Minimum direct gap of K3Bi (Fm-3m) as a function of pressure

We want to know the pressure at which K3Bi (Fm-3m) has a minimum direct gap of 0.97 eV, to within 0.02 eV. The runs below were done with HSE06@PBE in GPAW 26.7.0. The atomic positions and cell shapes were taken from a prior relaxation with r2SCAN. Results can be looked up for the settings 0, 0.5, 1 and 1.5 GPa, but not for any intermediate setting.

We start at 0 GPa, which gives 0.73 eV. The first run was made at an extreme setting, and the result was below the target. Only one side of the range is left to try. With 0.5 GPa the value is 0.86 eV. Drawing a straight line through the last two results, we expect the target at about 0.92 GPa. The run at 1 GPa, the nearest setting we can use, gives 0.97 eV. This is within the tolerance, so the search stops here.